# Which biaxial strain in the (001) plane gives Ga3AlAs4 (Pm) the wanted density

The goal is the biaxial strain in the (001) plane that brings the density of Ga3AlAs4 (Pm) to 4.713 g/cm³, with a tolerance of 0.020 g/cm³. The runs use PET-MAD-S 1.6 in UPET 0.3.1. The search is limited to the settings -2, -1, 0, +1 and +2 %.

At 0 %, the first calculation yields 4.864 g/cm³. Because stretching a crystal usually lowers its density, a result that is too high points to +2 % as the next setting. That run gives 4.710 g/cm³. The search ends at +2 % with 4.710 g/cm³, close enough to 4.713 g/cm³, after two runs.